This section describes how I searched for the pressure at which the lattice parameter a of ZrH2 (I4/mmm) equals 3.452 Å within 0.004 Å, with calculations at the PET-OMAD-S level in UPET 0.3.1. Only 0, 5, 10 and 15 GPa can be used as settings.

Starting at 0 GPa, I obtain 3.504 Å. At this point the result was too high. It is known that pressure usually shortens the lattice parameters, so the next run used 10 GPa and gave 3.450 Å. This is within the tolerance of the target, so I stopped the search here.